# Searching among crystals that contain indium for a given longitudinal speed of sound

The task was to find which of 10 crystals that contain indium had a longitudinal speed of sound of 5.888 km/s, within 0.200 km/s. The longitudinal speed of sound was calculated with PBEsol in the unnamed plane-wave code for one candidate at a time. Before the search, the mean nearest-neighbour distance of each candidate was collected from earlier calculations:

```
candidate,structure,mean nearest-neighbour distance (Å)
In4SbAs2P,P3m1,2.629
ScAl2InN4,P3m1,1.965
GaIn2Sb3,Imm2,2.708
GaIn3P4,Amm2,2.453
AlGaInAs3,Cm,2.478
LiInW2O6,Fm-3m,2.119
ScInCdO4,R3m,2.104
GaIn2B5N8,Pm,1.610
LuGa2InO6,P-3m1,1.990
MgGaInSe4,R3m,2.530
```

Earlier results showed a trend for crystals that contain indium: those with a larger mean nearest-neighbour distance mostly had a lower longitudinal speed of sound. This guided which candidate was tried. First, GaIn2B5N8 was calculated, giving a longitudinal speed of sound of 7.507 km/s. The value was too high. The next candidate therefore had a larger mean nearest-neighbour distance: LuGa2InO6, with 1.990 Å, which gave 6.223 km/s. A straight line through the last two results put the target at a mean nearest-neighbour distance of about 2.089 Å. Of the remaining candidates, ScInCdO4 came closest, with 2.104 Å, and it gave 5.773 km/s. This identified the crystal that had been sought, so no more candidates were checked.